**InCu2Ag3 (P-6m2): setting the mean nearest-neighbour distance by biaxial strain in the (0001) plane**

For InCu2Ag3 (P-6m2), we search for the biaxial strain in the (0001) plane that gives a mean nearest-neighbour distance of 2.739 Å, with a tolerance of 0.001 Å. The calculations use PET-OMat-S in UPET. Calculations are limited to this set: -1.5, 0, +1.5 and +3 %.

Starting at 0 %, we obtain 2.763 Å. The value is above the target, but from a single run we cannot tell the direction. A second run at -1.5 % gives 2.768 Å. We moved away from the target, so the next run is at +1.5 %, on the other side. It gives 2.751 Å. The linear estimate from the last two runs is about +3.6 %. At +3 %, the nearest available setting, we get 2.739 Å. The result lies within the tolerance, which completes the search.